Selection from crystals that contain carbon by minimum direct gap

The minimum direct gap is calculated with SCAN in VASP for one candidate at a time, until one of 11 crystals that contain carbon gives 6.22 eV within 0.20 eV. All structures had been relaxed with r2SCAN before the values were calculated.

Known values of the mean atomic mass for all candidates are as follows.

| candidate | mean atomic mass (u) |
|---|---|
| MgCO3 (R-3c) | 16.86 |
| CaCO3 (P321) | 20.02 |
| HfSi5C6 (P3m1) | 32.58 |
| ZrSi2C3 (I-4m2) | 30.57 |
| MnCO3 (R-3c) | 22.99 |
| Si6SnC7 (R3m) | 26.52 |
| Si3Ge3SnC (Cm) | 54.11 |
| Ca4CCl4 (I4/mmm) | 34.90 |
| Ca4CBr4 (I4/mmm) | 54.66 |
| SiCO4 (P-3m1) | 17.35 |
| SnP2H5CI3 (Amm2) | 48.20 |

Among crystals that contain carbon, a higher mean atomic mass has mostly been found together with a smaller minimum direct gap in earlier calculations, and the search is guided accordingly.

The first candidate is Si3Ge3SnC, with a minimum direct gap of 0.39 eV. The result is too low. MgCO3, whose mean atomic mass is lower at 16.86 u, follows and gives 6.30 eV. A value of 6.30 eV is obtained for MgCO3, meeting the target of 6.22 eV. Two runs were needed in total.